The aim is to find, among 13 films that contain tellurium, a crystal whose electron affinity is 3.82 eV within 0.03 eV. Each candidate is calculated in turn with PBE in CP2K 2026.2. Before these calculations, all structures had been relaxed with PBEsol.

Each candidate's band gap is known from earlier calculations and appears in the following table.

```
candidate          crystal structure    film  band gap (eV)
GaAgTe2(110)                   I-42d   4.4 Å            1.8
Cd5HgTe3Se3(010)                  Cm  20.0 Å            0.6
Pb3TeSeS(11-20)                 P3m1  10.9 Å            0.6
SnPbTeSe(11-20)                  R3m   8.8 Å            0.8
CaMgTe2(11-20)                  P3m1   4.7 Å            2.2
Pt2TeSe2S(010)                    Cm   3.8 Å            0.6
Pb2TeSe(110)                  Pmc2_1  12.7 Å            0.7
InTe(101)                     I4/mcm   5.4 Å            0.5
Pb5TeSe2S2(11-20)               R-3m   8.6 Å            1.1
CdPb3Te4(100)                   C2/m  14.6 Å            0.8
Sn2TeSe(11-20)                  R-3m   8.6 Å            0.5
Pb6TeSe2S3(100)                 C2/m  19.2 Å            0.2
AgBiTeO(100)                  P4/nmm   4.1 Å            0.5
```

For films that contain tellurium, earlier results show that the electron affinity is mostly smaller when the band gap is larger, so the next candidate is chosen with that in mind.

1. The search starts with InTe(101), which gives 4.03 eV.
2. That lies above the target. Choosing a larger band gap leads to SnPbTeSe(11-20), at 0.8 eV, which gives 3.77 eV.
3. By a straight line through the last two results, the target lies at a band gap of roughly 0.7 eV. Next is Pb2TeSe(110) (0.7 eV), with a result of 3.81 eV.

This crystal meets the target within the tolerance, which ends the search.